### Target mean nearest-neighbour distance among crystals of space group Cm

A mean nearest-neighbour distance of 1.95 Å, within 0.04 Å, is looked for among 15 crystals of space group Cm. Candidates are calculated singly with PBEsol in the unnamed plane-wave code. The mean atomic mass is already known for each candidate and is listed below.

| candidate | mean atomic mass (u) |
|---|---|
| B4AsP3 | 26.4 |
| Ge2SnC3 | 50.0 |
| CdCu2SiTe3Se | 91.2 |
| ScAlGa2O6 | 30.7 |
| NbW4Si7Ge3 | 82.9 |
| AlGaInN3 | 42.3 |
| Si3Ge2C7 | 26.1 |
| Mg4Te3S | 64.0 |
| Al5In3Sb4As4 | 79.1 |
| GaInSbP | 84.3 |
| B6SbN5 | 21.4 |
| SiGe4C7 | 33.6 |
| Zr2NbCN2 | 52.6 |
| NbSiSnC | 62.9 |
| Ga2In2Sb3As | 101.2 |

Among crystals of space group Cm, a higher mean atomic mass has mostly been found together with a larger mean nearest-neighbour distance in earlier results. The choice of the next candidate was guided by this. First, B6SbN5 is tried, giving 1.61 Å. Since the value is too low, a higher mean atomic mass is looked for. Ge2SnC3 (50.0 u) is chosen and gives 2.00 Å. Following a straight line through the last two results, a mean atomic mass of about 46.3 u should fit. AlGaInN3, with 42.3 u, is the nearest remaining and gives 1.94 Å. This crystal is therefore the one that was sought, and the search ends after three runs.